I looked for a crystal with a minimum direct gap of 3.1 eV, within 0.1 eV, among 12 films that contain oxygen, working through them one at a time with PBEsol in the unnamed plane-wave code. Earlier calculations give the mean nearest-neighbour distance for every candidate, and I have collected these in the following table.

| candidate | crystal structure | film | mean nearest-neighbour distance (Å) |
|---|---|---|---|
| TiO2(100) | Pbcn | 4.5 Å | 1.78 |
| Lu2Si2O7(110) | C2/m | 5.3 Å | 1.73 |
| Sr2GaSbO6(100) | I4/m | 8.3 Å | 2.02 |
| MgBi2O6(100) | P4_2/mnm | 7.3 Å | 2.05 |
| ZrO2(100) | P4_2/nmc | 9.0 Å | 2.05 |
| Nb2O5(010) | Pmmn | 6.4 Å | 1.87 |
| SiO2(110) | rutile | 8.9 Å | 1.73 |
| InAgO2(11-20) | R-3m | 4.9 Å | 2.04 |
| MgZnCdO3(010) | Cm | 6.6 Å | 1.94 |
| GaInO3(001) | C2/m | 17.7 Å | 1.90 |
| HfTiO4(001) | P2/c | 10.1 Å | 1.94 |
| K2Ge2Pb2O7(10-10) | P-3 | 10.0 Å | 1.96 |

The choice was guided by earlier results for films that contain oxygen, where those with a larger mean nearest-neighbour distance mostly have a smaller minimum direct gap.

1. The search began with K2Ge2Pb2O7(10-10), at 2.5 eV.
2. This was too low, which called for a smaller mean nearest-neighbour distance. I chose Nb2O5(010) at 1.87 Å, and the result was 2.9 eV.
3. Being too low, the result pointed to a crystal with a smaller mean nearest-neighbour distance. That was TiO2(100), at 1.78 Å, with a result of 3.1 eV.

This is therefore the crystal the search was meant to find, reached after three runs.